The biaxial strain in the (001) plane at which the strain normal to the plane of PdH12C12N2Cl4 (P-1) reaches −1.76 %, within 0.10 %, is sought by calculations with HSE06+D3 in VASP. Only the settings -1, -0.5, +0.5 and +1 % are available for runs.

The search is started at −0.5 %, where 0.29 % is obtained. The value obtained so far is too high. Since a crystal that is stretched in a plane usually gets thinner across it, +1 % was run next, and −1.76 % was obtained. The tolerance is met, and the search is concluded after two runs.